**Candidate search for a specified longitudinal speed of sound among crystals of three elements**

Calculations with PET-OMat-S in UPET 0.3.1 were run on one candidate at a time to find which of 11 crystals of three elements had a longitudinal speed of sound of 6.537 km/s, within 0.100 km/s. Values of mean nearest-neighbour distance for each candidate, taken from earlier calculations, were as follows.

```
candidate,structure,mean nearest-neighbour distance (Å)
TiAlAg2,P4/mmm,2.814
GdYGe2,Amm2,2.850
LaZnSi,P6_3/mmc,2.720
Nb2W2C3,I4/mmm,2.148
In3AsP2,Cc,2.596
MgHg2S3,Imm2,2.511
Ta5W2C7,R-3m,2.209
La2Al3Fe,R-3m,2.961
La2CuPd,P4/mmm,3.174
Al3Fe2Ni3,Amm2,2.454
Mn2Co3Pt2,I4/mmm,2.480
```

In earlier results for crystals of three elements, a lower longitudinal speed of sound was mostly found where the mean nearest-neighbour distance was larger. This trend guided the search.

The first calculation, for GdYGe2, gave 4.338 km/s. The value was too low. The search moved to a smaller mean nearest-neighbour distance with Ta5W2C7 (2.209 Å), which gave 6.118 km/s. The result was below the target, so the next candidate had a smaller mean nearest-neighbour distance. This was Nb2W2C3 (2.148 Å), which gave 6.583 km/s. This crystal met the tolerance, and the search ended with it. In total, three runs were made.